Among 9 crystals that contain tin, a crystal with an effective hole mass of 2.8 mₑ, within 0.1 mₑ, was sought. Candidates were calculated one after another using LDA in GPAW. Earlier calculations had already given band gap for every candidate. These values are listed below.

| candidate | structure | band gap (eV) |
|---|---|---|
| Ge3SnO8 | C2/m | 1.471 |
| TiSnPb2O6 | Pmm2 | 2.374 |
| LaTaSn2O6 | Fm-3m | 1.155 |
| Cs4GeSnPb2I12 | Pm | 1.835 |
| Mg2SnS3 | P-3m1 | 0.846 |
| HfSnO4 | Cmmm | 2.469 |
| Zn2SiSnO6 | R3 | 2.400 |
| Si3SnO8 | C2 | 3.488 |
| SnPbO3 | Amm2 | 1.450 |

In earlier results for crystals that contain tin, a larger effective hole mass was mostly found where the band gap was larger. This trend guided the search. The first calculation, for Mg2SnS3, gave 0.4 mₑ. Being too low, the value called for a crystal with a larger band gap. HfSnO4, at 2.469 eV, was chosen and gave 1.6 mₑ. To bring the value up toward the target, Si3SnO8 was taken next for its larger band gap of 3.488 eV. The result was 3.3 mₑ. The search ended without a match. Based on the results so far and the rule that guided the search, the wanted crystal was expected to have a band gap between 2.469 eV and 3.488 eV, but none of the untried candidates fell in that range. The closest result was that of Si3SnO8, at 3.3 mₑ.